**Selecting from crystals of space group P-4m2 by minimum direct gap**

Among 11 crystals of space group P-4m2, we seek one with a minimum direct gap of 2.29 eV (within 0.10 eV). Candidates are calculated singly, with PBE in Elk 10.4.9, until one meets this. Before these calculations, the structures were relaxed with PBEsol.

The mean atomic mass is already known for every candidate and is listed in the table below.

```
candidate  mean atomic mass (u)
Mg2SeS                       40
CdZnS2                       60
AlInSbP                      74
Mg4Te3Se                     70
InBN2                        38
ScNbO4                       34
Ga2SbP                       73
YNbO4                        41
ZnPbTe2                     132
YTaO4                        56
RbYCdN2                      63
```

For crystals of space group P-4m2, previous results indicate that the minimum direct gap is mostly smaller where the mean atomic mass is higher. The search makes use of this when choosing the next crystal. The search begins with RbYCdN2, for which the calculation gives 1.23 eV. The result is below the target. We therefore move to a lower mean atomic mass and take ScNbO4 (34 u), which gives 2.23 eV. That matches the target, 2.29 eV, and the search ends here.